Which of 8 silver-doped crystals has a change in volume per atom of 0.9 %, within 0.2 %? The change in volume per atom is calculated for one candidate at a time with rVV10 in the unnamed plane-wave code. Previous calculations give the following distances to the site's neighbours for the candidates.

| candidate | crystal structure | defect | mean distance to neighbours (Å) |
|---|---|---|---|
| GeSb2Te4 | R3m | Ag-doped, cell of 28 atoms | 3.070 |
| SnBiSbTe4 | C2/m | Ag-doped, cell of 42 atoms | 3.089 |
| Sb2Te3 | R-3m | Ag-doped, cell of 35 atoms | 3.063 |
| MoTe2 | P6_3/mmc | Ag-doped, cell of 24 atoms | 2.970 |
| As2Te3 | R-3m | Ag-doped, cell of 35 atoms | 2.831 |
| Zn2In2S5 | R3m | Ag-doped, cell of 36 atoms | 2.507 |
| CoH2O2 | C2/m | Ag-doped, cell of 30 atoms | 2.457 |
| SnS2 | CdI2 type | Ag-doped, cell of 27 atoms | 2.582 |

The selection is guided by a trend seen in earlier results for silver-doped crystals: those with a larger distance to the site's neighbours tend to have a smaller change in volume per atom.

The first candidate is Ag-doped CoH2O2, with a change in volume per atom of 4.0 %.

The last value being too high, Ag-doped As2Te3 follows, with a larger distance to the site's neighbours of 2.831 Å. It returns −1.0 %.

Being too low, the last result points to a smaller distance to the site's neighbours. Ag-doped SnS2, with 2.582 Å, is calculated next and gives −2.0 %.

Against expectation, Ag-doped SnS2 gives a value further from the target. Distance to the site's neighbours evidently does not decide the outcome alone, and the search proceeds. Since the value falls short of the target, the next candidate has a smaller distance to the site's neighbours. This is Ag-doped Zn2In2S5 (2.507 Å), which yields 0.8 %.

Since the value is sufficiently close to the target of 0.9 %, this is the crystal that was being looked for. The search required four runs.